**Search over pressure for a target volume per atom in AlPd3Bi2I2 (I-4m2)**

At which pressure does AlPd3Bi2I2 (I-4m2) attain a volume per atom of 23.2 Å³, within 0.1 Å³? The question was addressed by a series of PBE+D3(BJ) calculations in VASP 6.6.1. Runs can be carried out at 0, 1.5, 3 and 4.5 GPa and at no other settings.

The search was started at 0 GPa, where a value of 24.5 Å³ was obtained. Because pressure lowers the volume per atom, a result that is too high indicates on which side the next setting lies. 1.5 GPa was therefore run, giving 23.8 Å³. Joining the last two results by a straight line puts the target at roughly 2.8 GPa. At 3 GPa, the nearest available setting, the result was 23.2 Å³. This lies within the tolerance, and the search was completed.

The following table collects every run described in this section, ordered as they were made.

| pressure (GPa) | volume per atom (Å³) |
|---|---|
| 0 | 24.5 |
| 1.5 | 23.8 |
| 3 | 23.2 |